This search covers 8 crystals that contain oxygen, and the aim is a degree of spin polarisation near the Fermi level of 31 % within 3 %. Candidates are calculated one by one with LDA in CP2K 2026.2. The crystal structures had been relaxed with PBE+D3(BJ) before these calculations. Each candidate's mean atomic mass, known beforehand, appears in the table below.

```
candidate  structure  mean atomic mass (u)
VGaSe2O2       P-6m2                    52
VBiSe2O2       P-6m2                    75
V2CO2          I-4m2                    29
CoO2       CdI2 type                    30
CoSO            P3m1                    36
VBrO            Pmmn                    49
VClO            Pmmn                    34
VInSe2O2       P-6m2                    59
```

The choice draws on earlier results for crystals that contain oxygen: those with a higher mean atomic mass mostly show a lower degree of spin polarisation near the Fermi level.

A first calculation, for VBrO, yields a degree of spin polarisation near the Fermi level of 100 %. With the result too high, VBiSe2O2 is chosen for its higher mean atomic mass of 75 u. It yields 18 %. Since the result is below the target, the next candidate has a lower mean atomic mass. The choice is VInSe2O2 (59 u), which gives 25 %. With the result too low, VGaSe2O2 is chosen for its lower mean atomic mass of 52 u. It yields 31 %. Its value matches the target of 31 % within the tolerance, so the search ends here.